The search here runs through 16 crystals of space group Pm, looking for a mean nearest-neighbour distance of 2.129 Å within 0.040 Å. Each candidate is calculated in turn with SevenNet-0+D3(BJ), using SevenNet 0.13.0.

Known values of mean atomic mass for all candidates are collected below.

| candidate | mean atomic mass (u) |
|---|---|
| Sb8Se3S9 | 74.98 |
| In4CuAg3S8 | 68.93 |
| Mg3Zn4CdO8 | 35.93 |
| Sb2As2Te5Se | 111.03 |
| LaLuSc2O6 | 49.98 |
| Ga2BiSbTe6 | 123.58 |
| GaAlN2 | 31.18 |
| GeSn3Se7S | 84.47 |
| InBi2SbTe4S2 | 122.91 |
| WMoSe4 | 99.28 |
| CdHg5Se6 | 132.43 |
| SiGeSn2O8 | 38.84 |
| Bi4Sb4Te5SeS6 | 111.61 |
| Si5GeN8 | 23.22 |
| Si2GeN4 | 26.40 |
| MgCdHg2Te4 | 131.04 |

A useful pattern holds for crystals of space group Pm in earlier results: a higher mean atomic mass mostly comes with a larger mean nearest-neighbour distance.

1. First up is Sb8Se3S9, with a result of 2.600 Å.
2. Since the value is above the target, GaAlN2 follows, its mean atomic mass of 31.18 u being lower. It returns 1.909 Å.
3. The last two points suggest, along a straight line, a mean atomic mass near 45.13 u. Among those left, LaLuSc2O6 is closest at 49.98 u, and its result is 2.128 Å.

This is the crystal the search was looking for, found after three runs.